## Matching a target gap between filled and empty levels within a set of point defects in crystals that contain oxygen

We want to find, among 8 point defects in crystals that contain oxygen, one whose gap between filled and empty levels is 2.4 eV to within 0.3 eV. Each candidate is calculated in turn with HISS+SOC in the unnamed code. Below is the distance to the site's neighbours of every candidate as obtained in earlier calculations.

```
candidate,crystal structure,defect,mean distance to neighbours (Å)
ZnAl2O4,spinel,12.5% Se,2.13
Bi2SeO2,I4/mmm,20% Te,3.57
Ta2O5,Cmmm,12.5% Bi,2.04
Bi2TeO2,I4/mmm,25% Sb,2.10
BaTiO3,P4mm,"Sr-doped, cell of 40 atoms",2.78
La2Zn2SbAsO2,P4mm,"Cd-doped, cell of 32 atoms",2.86
BaMg2P2O8,R-3,12.5% As,1.67
LaAsO4,I4_1/a,"P-doped, cell of 60 atoms",1.54
```

Among point defects in crystals that contain oxygen, a larger distance to the site's neighbours has mostly gone together with a smaller gap between filled and empty levels in earlier results. We use this to choose the next candidate. The first candidate is ZnAl2O4 with 12.5% Se, and its gap between filled and empty levels comes out as 4.6 eV. That is too high, so a crystal with a larger distance to the site's neighbours is next: Cd-doped La2Zn2SbAsO2, whose distance to the site's neighbours is 2.86 Å. It gives 1.0 eV. Drawing a straight line through the two latest results suggests a distance to the site's neighbours of roughly 2.58 Å. The closest remaining crystal is Sr-doped BaTiO3, at 2.78 Å, which yields 4.1 eV. The search ends here without a match. Going by the results so far and the rule that guided the search, the crystal we are after should have a distance to the site's neighbours between 2.78 Å and 2.86 Å, but none of the candidates we have not yet tried falls in that range. The closest result came from Cd-doped La2Zn2SbAsO2, at 1.0 eV.